Which of these 10 films with (100) faces that contain sulfur has an ionisation energy of 4.0 eV, within 0.1 eV? We find out by calculating one candidate after another with PBEsol in the unnamed plane-wave code.

For every candidate, the band gap is available from earlier calculations. They are listed below.

| candidate | crystal structure | film | band gap (eV) |
|---|---|---|---|
| Lu4S5O(100) | C2 | 19.6 Å | 2.4 |
| Ag2S(100) | P4_32_12 | 8.9 Å | 0.9 |
| Zr5Ti5S2O18(100) | – | 10 Å, S at the surface | 2.4 |
| Mg2InCuS4(100) | I-42m | 8.4 Å | 1.2 |
| Bi2SO2(100) | Pnnm | 3.8 Å | 1.6 |
| Ag3AsS4(100) | Pmn2_1 | 3.9 Å | 1.4 |
| KAgSb2S4(100) | C2 | 17.1 Å | 1.2 |
| Zn3Hg3Se4S2(100) | – | 11 Å, S at the surface | 0.9 |
| CsAg3S2(100) | C2/m | 21.9 Å | 0.4 |
| Mg2ZnCd2S5(100) | Imm2 | 4.0 Å | 2.6 |

In earlier results for films with (100) faces that contain sulfur, band gap and ionisation energy mostly rise together: a larger band gap, a higher ionisation energy. That tells us where to look. Mg2ZnCd2S5(100) first. Its ionisation energy is 6.1 eV. Since that is too high, we pick a crystal with a smaller band gap, namely Ag2S(100) at 0.9 eV. It gives 5.4 eV. Too high. So next a crystal with a smaller band gap: CsAg3S2(100), whose band gap is 0.4 eV. It gives 4.0 eV. This crystal meets the condition, and the search ends here.